We searched among 12 crystals of two elements for one with a band gap of 4.02 eV, within 0.20 eV, calculating the band gap with PBE+D3 in VASP for one candidate at a time. All calculations were performed on structures that had previously been relaxed with PBEsol.

For all candidates, the mean atomic mass is available in advance and is summarized below.

| candidate | structure | mean atomic mass (u) |
|---|---|---|
| Si3P4 | P31c | 29.74 |
| CuAu7 | C2/m | 180.29 |
| Ge3Sn | P3m1 | 84.15 |
| SiC | P6_3mc | 20.05 |
| Ga2O3 | R-3c | 37.49 |
| SrTe | rock salt | 107.61 |
| Al2O3 | R3m | 20.39 |
| GeSn | P3m1 | 95.67 |
| AlP | zinc blende | 28.98 |
| GaP | zinc blende | 50.35 |
| Si3N4 | P6_3/m | 20.04 |
| AlN | wurtzite | 20.49 |

The choice of candidates was guided by earlier results for crystals of two elements, in which a higher mean atomic mass mostly goes together with a smaller band gap.

We began with Ge3Sn, for which the calculation yields 0.00 eV. As the value lies below the target, the search continued with Si3N4, which has a lower mean atomic mass of 20.04 u and gives 4.32 eV. A straight line through the last two results puts the target at a mean atomic mass of about 24.49 u. Of the candidates left, AlN comes nearest, with 20.49 u. It gives 4.13 eV. For AlN, we obtain 4.13 eV, which meets the target, so no further candidates were calculated beyond the three runs already made.